### Target density among crystals that contain nitrogen

A density of 12.3 g/cm³, within 0.5 g/cm³, is looked for among 15 crystals that contain nitrogen. Candidates are calculated singly with PBE in VASP. Already available for all candidates is the mean atomic mass, as listed below.

| candidate | mean atomic mass (u) |
|---|---|
| Nb4N (I-43m) | 77 |
| Ta3AlN4 (P4/mmm) | 78 |
| Zn2GeN2 (P-3m1) | 46 |
| Na4IN (F-43m) | 39 |
| GeN (Cmcm) | 43 |
| AuW2N3 (P6mm) | 101 |
| YAl2N3 (I4/mmm) | 31 |
| Ge2N (P4_2/nmc) | 53 |
| Ta5N (P-3m1) | 153 |
| Al3InN4 (Cmmm) | 31 |
| Si4N5 (P-6m2) | 20 |
| ZrAl3B3N (P4mm) | 27 |
| Si4N (I-43m) | 25 |
| B2N (P-3m1) | 12 |
| B3N2 (P-6m2) | 12 |

Among crystals that contain nitrogen, a higher mean atomic mass has mostly been found together with a higher density in earlier results. The choice of the next candidate was guided by this.

The first candidate is Zn2GeN2, for which 6.1 g/cm³ is obtained.

The result is below the target. AuW2N3, whose mean atomic mass is higher (101 u), is calculated next, and 14.3 g/cm³ is obtained.

Fitting a straight line to the last two results gives a mean atomic mass of about 88 u. So Ta3AlN4 is next, at 78 u. Its result is 12.5 g/cm³.

This crystal matches the target of 12.3 g/cm³ within the tolerance and is taken as the result of the search.